Identification of a crystal with a specified minimum direct gap among crystals that contain sulfur

The following question is considered: which of 8 crystals that contain sulfur has a minimum direct gap of 2.17 eV, within 0.05 eV? The minimum direct gap is obtained with PBE in CP2K 2026.2, one candidate after another. The structures used here had previously been relaxed with PBEsol. Values of the mean atomic mass, known beforehand for every candidate, are collected in the following table.

| candidate | structure | mean atomic mass (u) |
|---|---|---|
| ZnS | P6_3mc | 49 |
| Zn4SeS3 | P3m1 | 55 |
| Mg3CdHgSe4S | Pm | 73 |
| Zn5CdSe3S3 | Cm | 64 |
| SrHfS3 | P4mm | 72 |
| Mg6TeS5 | P3m1 | 36 |
| LiAgP2S6 | C2 | 37 |
| Al2S3 | R-3c | 30 |

In earlier results for crystals that contain sulfur, the minimum direct gap mostly falls as the mean atomic mass rises, a higher mean atomic mass going with a smaller minimum direct gap. This trend guides the selection.

The search begins with SrHfS3, and its minimum direct gap is found to be 1.34 eV. This result is too low, so a crystal with a lower mean atomic mass is taken next: ZnS, with a mean atomic mass of 49 u. It gives 2.20 eV. This crystal meets the target of 2.17 eV within the tolerance and is thus the one that was sought. The search required two runs.